Finding the biaxial strain in the (001) plane that gives PbZrO3 (Amm2) a wanted volume per atom

At which biaxial strain in the (001) plane does the volume per atom of PbZrO3 (Amm2) reach 14.264 Å³, within 0.040 Å³? We answer this with PET-MAD-S 1.6 calculations in UPET. The choice is limited to -2.4, -1.2, 0, +1.2 and +2.4 %, the only settings at which runs can be made.

At 0 %, the first result is 14.643 Å³. So far the result is too high. We know that stretching a crystal usually gives it more volume, so we move to −1.2 % and get 14.449 Å³. A straight line through the last two runs reaches the target at about −2.3 %. The nearest available setting is −2.4 %, which gives 14.259 Å³. That is close enough to 14.264 Å³, so we stop.